To see where the lattice parameter c of TaNbP2 (P-6m2) comes to 6.6304 Å within 0.0030 Å, I varied the pressure and calculated each case with PET-OMAD-S in UPET. The settings available to me are 0, 4, 8 and 16 GPa, and nothing in between.

At 0 GPa, the first result was 6.6938 Å. The last result was too high, and since pressure usually shortens the lattice parameters, 8 GPa was the sensible next setting. That run gave 6.6623 Å. From a linear estimate based on the last two results, the target should lie near 16.1 GPa. I ran the closest available setting, 16 GPa, and got 6.6309 Å. This meets the target of 6.6304 Å within the tolerance, and I ended the search after three runs.